## The share of K replaced by Rb at which KI (rock salt) reaches a target mean nearest-neighbour distance

At which share of K replaced by Rb does KI (rock salt) have a mean nearest-neighbour distance of 3.5106 Å, within 0.0070 Å? We answer this question with PBEsol calculations in VASP 6.6.1. For this question, the available settings are 0, 25, 75 and 100 %, and we cannot compute any values in between.

We start at 75 % and obtain 3.6184 Å. This is too high, and one run does not show which way to move, so we make a second run at 100 %. It gives 3.6506 Å. The last step goes in the wrong direction, so we try 25 %, on the other side. This gives 3.5483 Å. We keep the direction of the last step and go further, to 0 %, where we get 3.5075 Å. The result falls within the tolerance, so no further run is needed.